Here is how I searched 11 crystals of space group P-3m1 that contain oxygen for a longitudinal speed of sound of 5.551 km/s, to within 0.100 km/s. Each candidate was calculated separately with PBEsol in VASP.

Earlier calculations give the volume per atom for each candidate, as follows:

| candidate | volume per atom (Å³) |
|---|---|
| Mg2GeO4 | 11.01 |
| Ce2TiO6 | 11.78 |
| GaAu2BiO4 | 14.45 |
| ScGa2InO6 | 11.28 |
| Hf2CO | 11.86 |
| Bi2O3 | 15.16 |
| YbYAl2O6 | 11.43 |
| BaSr2O3 | 18.11 |
| GaCu2BiO4 | 13.65 |
| BaMgAg2P2O8 | 12.35 |
| GaAg2BiO4 | 14.58 |

Earlier results for crystals of space group P-3m1 that contain oxygen show that those with a larger volume per atom mostly have a lower longitudinal speed of sound, so I used that to guide my choice. I started with GaAu2BiO4, whose longitudinal speed of sound came out at 3.828 km/s. Too low. Next I took YbYAl2O6, whose volume per atom is smaller (11.43 Å³), and got 7.229 km/s. Joining the last two results with a straight line, I expected the target at a volume per atom of roughly 12.92 Å³. So I took BaMgAg2P2O8 (12.35 Å³) and got 5.182 km/s. A linear estimate from the two latest results gives a volume per atom near 12.18 Å³. I picked Hf2CO, whose volume per atom of 11.86 Å³ is closest, and found 5.501 km/s. That makes this the crystal I was after, matching 5.551 km/s closely enough.